# Screening crystals that contain sulfur for a given minimum direct gap

Using PySCF with PBE, we calculate the minimum direct gap of 11 crystals that contain sulfur one by one until one comes to 3.6 eV, within 0.1 eV. Structures used here come from earlier relaxations with r2SCAN. The following table gives the known mean atomic mass for all candidates.

```
candidate  structure  mean atomic mass (u)
Tl3AsS3          R3m                 112.0
Pb2SeS          R-3m                 131.4
SnS2           Fd-3m                  60.9
HfSnSO2       P4/mmm                  72.3
Pb3SeS2       I4/mmm                 127.4
TaTlS3          Pnma                  96.3
Pb4Te2SeS       Pmm2                 149.4
CsLi3S2        P-3m1                  36.3
PbS        rock salt                 119.6
CaS        rock salt                  36.1
NbTlS3          Pnma                  78.7
```

For crystals that contain sulfur, earlier results link a higher mean atomic mass to a smaller minimum direct gap in most cases. Candidates are picked with this in mind.

The calculation for HfSnSO2, the first candidate, yields a minimum direct gap of 0.7 eV.

The result falls short of the target. We move to a lower mean atomic mass and take CaS (36.1 u), which yields 3.6 eV.

This is within the tolerance, so this crystal is the one sought.